Target: maximum zone-centre phonon frequency without LO shift of MgCdNF (P3m1) equal to 567.2 cm⁻¹, within 2.0 cm⁻¹. The biaxial strain in the (0001) plane needed is found from PBEsol calculations in VASP. Runs are possible only at the following settings: -1.5, 0, +1.5 and +3 %.

Run 1, at 0 %: 561.5 cm⁻¹.

Below target. To learn the direction, +1.5 % is tried next: 554.8 cm⁻¹.

A straight line through the last two runs reaches the target at about -1.3 %. The nearest available setting, -1.5 %, gives 570.3 cm⁻¹.

The target of 567.2 cm⁻¹ is bracketed by the results for -1.5 % and 0 %, and these settings are neighbours, but both results are outside the tolerance. The search therefore ends without a setting. The closest result is 570.3 cm⁻¹, obtained with -1.5 %. A straight line between the two results gives about -1.0 %.